### Reaching a chosen maximum zone-centre phonon frequency without LO shift in Ir (hcp) by adjusting biaxial strain in the (11-20) plane

For Ir (hcp), we search for the biaxial strain in the (11-20) plane that yields a maximum zone-centre phonon frequency without LO shift of 240.19 cm⁻¹, allowing a deviation of 3.00 cm⁻¹. Each trial is a calculation with MEAM in LAMMPS. A run is possible at each of 0, +1.2, +2.4 and +3.6 %, and these are the only settings we can use.

The first run, at 0 %, gives 274.97 cm⁻¹. With the first setting at the end of the range giving a value that is too high, there is only one direction left in which to look. The search therefore continues with +1.2 %, which yields 260.53 cm⁻¹.

If the last two results are joined by a straight line, the target falls at about +2.9 %. The closest setting on offer is +2.4 %, which gives 246.04 cm⁻¹. Moving further in the same direction, to +3.6 %, follows from the last step having come up short. The result there is 231.56 cm⁻¹. Between the neighbouring settings +2.4 % and +3.6 % the result passes the target of 240.19 cm⁻¹, but neither of them lands within the tolerance. The search therefore stops here, with +2.4 % as the closest setting at 246.04 cm⁻¹. Drawing a straight line between the two results, one would expect to hit the target at about +2.9 %.